### Finding the pressure that gives Ga3InTe2Se2 (P3m1) a target lattice parameter a

Which pressure brings the lattice parameter a of Ga3InTe2Se2 (P3m1) to 3.9389 Å within 0.0050 Å? PBE+D3(BJ) runs in VASP decide it. Settings other than 0, 1, 2 and 4 GPa cannot be run.

Beginning at 0 GPa: 3.9969 Å.

Because pressure usually shortens the lattice parameters and the current value is too high, 1 GPa is tried next. It gives 3.9685 Å.

A straight line through the last two results points to about 2.0 GPa. 2 GPa is the nearest setting and gives 3.9400 Å.

This is within tolerance, and the search ends after three runs.